We have 11 crystals that contain gallium to choose from. We want one with a minimum direct gap of 1.524 eV, give or take 0.040 eV. Each candidate is calculated in turn with r2SCAN+D3(BJ) in VASP. Before these calculations, the structures had been relaxed with PBEsol. The table below gives the known mean atomic mass of each candidate.

| candidate | mean atomic mass (u) |
|---|---|
| Ga2In4As3P3 (Cm) | 76.4 |
| Ga3InN4 (P-43m) | 47.5 |
| GaIn2N3 (Cmcm) | 56.9 |
| Ga2In3As2P3 (Imm2) | 72.7 |
| InGaZnO4 (R3m) | 44.8 |
| Al2Ga2As3P (Cm) | 56.1 |
| GaAlSb2 (Cm) | 85.1 |
| AlGa4As5 (I-4) | 68.0 |
| Ga4InAs5 (I-4m2) | 76.8 |
| GaInAsP (R3m) | 72.6 |
| GaCuSe2 (I-42d) | 72.8 |

To choose, we use what earlier results show for crystals that contain gallium. Those with a higher mean atomic mass mostly have a smaller minimum direct gap.

1. We start with InGaZnO4. The result is 1.719 eV.
2. The result is too high. We move to a higher mean atomic mass and take Al2Ga2As3P (56.1 u). It gives 1.496 eV.

It meets the target within the tolerance. We have found our crystal.